### Selecting among crystals of three elements by band gap

The question is which of 12 crystals of three elements has a band gap of 0.9 eV, within 0.2 eV. The band gap is calculated with r2SCANh in VASP 6.6.1, for one candidate at a time. The crystal structures had been relaxed with PBE before these calculations. The table below lists the mean atomic mass of each candidate. These values are already known.

```
candidate        mean atomic mass (u)
ScGaO3 (Pnma)                   32.54
GaBiO3 (R3c)                    65.34
Hg4Te3Se (R3m)                 158.02
W2MoSi6 (C222)                  70.24
Y4Sb2S3 (P-43m)                 77.26
Ga2PN (P-4m2)                   46.11
TiP2S6 (Fdd2)                   33.58
In3AsP2 (Imm2)                  80.22
ZnGeO3 (Ibam)                   37.20
Al2AsP (P3m1)                   39.96
ZnSnAs2 (I-42d)                 83.48
AlBN2 (P3m1)                    16.45
```

Earlier results for crystals of three elements show that those with a higher mean atomic mass mostly have a smaller band gap. This guides the choice. First, TiP2S6 is calculated. The result is 2.3 eV. The result is too high. The next candidate is GaBiO3, with a higher mean atomic mass of 65.34 u. It gives 4.3 eV. The result for GaBiO3 goes the wrong way. The mean atomic mass is therefore not the only factor. The search continues. Since the result exceeds the target, we turn to a higher mean atomic mass and take Hg4Te3Se, with 158.02 u, which gives 0.0 eV. This falls short of the target. The next crystal, ZnSnAs2, has a lower mean atomic mass of 83.48 u. Its result is 0.6 eV. This lies below the target. A crystal with a lower mean atomic mass is tried next: In3AsP2, at 80.22 u. The result is 1.0 eV. This crystal fits. Five runs were made in all.